The aim was to find the biaxial strain in the (0001) plane that brings the in-plane stress of Pb3TeSe2 (P-3m1) to 0.49 GPa, within 0.10 GPa. The calculations used PBEsol in Quantum ESPRESSO 7.5. Only the settings -1.5, -0.75, +0.75 and +1.5 % can be computed.

The first run, at +1.5 %, gave 1.00 GPa. So far the result is too high. It is known that more stretching needs more tensile stress. The search therefore moves to −0.75 %. There the value is −0.53 GPa.

From the last two runs, a linear estimate puts the target at about +0.75 %. The run at the nearest setting, +0.75 %, yielded 0.52 GPa. This meets the tolerance. In total, the search required three runs.